I search 13 crystals that contain selenium for an effective hole mass of 0.40 mₑ, allowing 0.02 mₑ. One candidate at a time, I compute the effective hole mass with MS2 in GPAW. The table below shows the minimum direct gap for every candidate, taken from earlier calculations.

```
candidate    structure  minimum direct gap (eV)
Cd4TeSeS2           Cm                    0.782
MgSe          wurtzite                    3.392
ZnSe       zinc blende                    1.683
NbCu3Se4         P-43m                    1.918
MgCdSe2           P3m1                    1.803
KAuSe             Cmcm                    2.379
ZnCdSeS            R3m                    1.483
BeCdSeS            R3m                    2.312
KLaSe2            R-3m                    2.882
BeSe       zinc blende                    5.194
MgCdSeS            R3m                    2.128
CsAuSe            Cmcm                    2.221
Mg3Te2Se          P3m1                    2.540
```

Earlier results for crystals that contain selenium show that those with a larger minimum direct gap mostly have a larger effective hole mass. I use this to choose the next candidate.

I begin with Cd4TeSeS2 and get an effective hole mass of 0.30 mₑ. The result is below the target. Next I try ZnCdSeS, whose minimum direct gap is larger (1.483 eV), and obtain 0.30 mₑ. Since that falls short, I pick NbCu3Se4, with the larger minimum direct gap of 1.918 eV. Its result is 0.61 mₑ. A linear estimate from the last two results gives a minimum direct gap of about 1.623 eV. The closest remaining candidate is ZnSe (1.683 eV), which yields 0.27 mₑ. Too low. I move to a larger minimum direct gap and choose MgCdSe2 (1.803 eV), which gives 0.41 mₑ. With this I have found the crystal for the target of 0.40 mₑ after five runs.